### Search over biaxial strain in the (001) plane for a target density of ZrSnPb2O6 (Pm)

For ZrSnPb2O6 (Pm), the biaxial strain in the (001) plane is varied until the density is within 0.01 g/cm³ of 8.45 g/cm³. All runs use r2SCAN in VASP. The data set contains runs at -0.75, 0, +0.75 and +1.5 % and at no other settings.

The search starts at 0 %, which gives 8.38 g/cm³.

The current value is too low. Since stretching a crystal usually lowers its density, the next setting is -0.75 %, which gives 8.45 g/cm³.

With 8.45 g/cm³ at -0.75 %, the target of 8.45 g/cm³ is met after two runs.